A target volume per atom of 14.541 Å³ for GaCu6Bi (P-6m2), within 0.010 Å³, is approached by varying the biaxial strain in the (0001) plane, with each run computed using PBE in VASP. Calculations were restricted to -1, -0.5, 0, +0.5 and +1 %.

A value of 14.653 Å³ results from the initial calculation at 0 %.

−1 % was tried next, because the value so far was too high and stretching a crystal usually gives it more volume. It gave 14.544 Å³.

The result falls within the tolerance, and the search was terminated at this point.